## A search among crystals that contain germanium for a target effective hole mass

The question considered here is which of 14 crystals that contain germanium reaches an effective hole mass of 0.603 mₑ to within 0.070 mₑ. Calculations in GPAW 26.7.0 with TASK address it, candidate by candidate. The calculations were performed on crystal structures that had first been relaxed with r2SCAN. The minimum direct gap of each candidate is known from earlier calculations and is listed in the following table.

| candidate | minimum direct gap (eV) |
|---|---|
| HfGeO4 (Cmmm) | 2.98 |
| TiGeSn2O8 (Cmm2) | 3.02 |
| Sr2SiGeN4 (I-4) | 4.95 |
| SiGeSn2O8 (Cmm2) | 3.16 |
| Ba2SiGeN4 (I-4) | 3.66 |
| Ga2CdGeAs4 (I-42m) | 0.93 |
| Ge4Sn3Te6Se (Cm) | 0.59 |
| MgGeN2 (R-3m) | 4.36 |
| GeSnC2 (Cm) | 2.55 |
| Zn2GeSnO6 (R3) | 2.89 |
| CsGeCl3 (cubic perovskite) | 1.36 |
| MgHfCdGeO6 (R3) | 4.71 |
| Ca2SiGeN4 (I-4) | 5.43 |
| CsGeI3 (cubic perovskite) | 0.71 |

Among crystals that contain germanium, a larger minimum direct gap has generally been found to accompany a larger effective hole mass in earlier results. The selection of candidates is guided accordingly. For Ca2SiGeN4, the first crystal considered, the effective hole mass comes out as 1.281 mₑ. This value is too high, so a crystal with a smaller minimum direct gap is considered next: MgGeN2, whose minimum direct gap is 4.36 eV. It gives 0.632 mₑ. With this result, the crystal sought has been found, the target of 0.603 mₑ having been met after two runs.